This section searches 11 crystals that contain arsenic for a Debye temperature of 202.6 K within 6.0 K, calculating one candidate at a time with MACE-MPA-0 in MACE. The following table lists the candidates together with their volume per atom, taken from earlier calculations.

```
candidate       structure  volume per atom (Å³)
Al2In4B2SbAs7        Amm2                 24.51
In6Sb2As2PN            P1                 27.97
GaIn2As2P            P3m1                 26.72
SrCo2AsP           P4/mmm                 17.47
CdSnAs2             P-4m2                 29.59
MgHgGe2As4            I-4                 26.09
GaAuAsCl       I2_12_12_1                 28.55
Al4AsP3                Cm                 21.27
Ga4Sb2AsP              Pm                 25.72
Mg4CdPdAs4             Pm                 21.07
In5As2P3            I-4m2                 27.80
```

The selection relies on a trend found earlier for crystals that contain arsenic: a larger volume per atom mostly accompanies a lower Debye temperature.

The first calculation, for GaAuAsCl, yields a Debye temperature of 146.8 K. Too low a result calls for a smaller volume per atom. The candidate MgHgGe2As4, at 26.09 Å³, gives 204.0 K. With 204.0 K, MgHgGe2As4 satisfies the target, and the search is complete after two runs.